Which of 12 crystals of space group Pm that contain sulfur reaches a formation energy of −0.1598 eV/atom, within 0.0200 eV/atom? To answer this, I computed the formation energy of one candidate at a time with PET-OMat-S+D3(BJ) in UPET.

Table 1 lists the mean nearest-neighbour distance of each candidate, taken from earlier calculations.

```
candidate   mean nearest-neighbour distance (Å)
NbBiSe2S2                                 2.534
Cd4Te2SeS                                 2.642
Zn4TeSe2S                                 2.417
GaIn3Se3S                                 2.545
Bi4Se5S                                   2.864
Hg4Te2SeS                                 2.662
Mo4Te3SeS4                                2.485
HfSn3Se4S4                                2.618
GaIn3SeS3                                 2.487
W3MoSe4S4                                 2.446
Sb4Te5S                                   2.897
Zn4Te2SeS                                 2.443
```

Within crystals of space group Pm that contain sulfur, earlier calculations show that the formation energy mostly rises together with the mean nearest-neighbour distance, such that a larger mean nearest-neighbour distance means a higher formation energy. The search followed this trend.

1. I began with Mo4Te3SeS4 and found a formation energy of −0.6867 eV/atom.
2. That is too low. Moving to a larger mean nearest-neighbour distance, I calculated Sb4Te5S, whose mean nearest-neighbour distance is 2.897 Å, and found −0.1504 eV/atom.

The crystal thus meets the criterion, and the search was complete after two runs.